Here the candidates are 9 crystals of four elements, and the target is a minimum direct gap of 4.539 eV within 0.100 eV. We compute it with r2SCAN in the unnamed plane-wave code for one crystal at a time. From earlier calculations we have the following values of volume per atom for the candidates.

| candidate | structure | volume per atom (Å³) |
|---|---|---|
| La2LuAl3O9 | P-3m1 | 10.5 |
| AlInBP3 | Cm | 18.7 |
| CaZrAl2O6 | P4/mmm | 9.7 |
| TaPb2BiO6 | Pmm2 | 16.9 |
| TaNbH2O6 | R-3 | 8.9 |
| BaCe2SnO6 | R3 | 17.3 |
| LiAl2AgTe4 | I-4 | 30.4 |
| MgHfAl2O6 | R32 | 9.4 |
| AlGa2In3P6 | Cm | 22.9 |

For crystals of four elements, earlier results suggest a simple rule: a larger volume per atom usually means a smaller minimum direct gap. We let this rule steer the search.

We start with AlInBP3 and obtain 1.016 eV.

The result is below target, so MgHfAl2O6, with a smaller volume per atom of 9.4 Å³, is next. It gives 4.529 eV.

This crystal matches the target of 4.539 eV, and the search ends after two runs.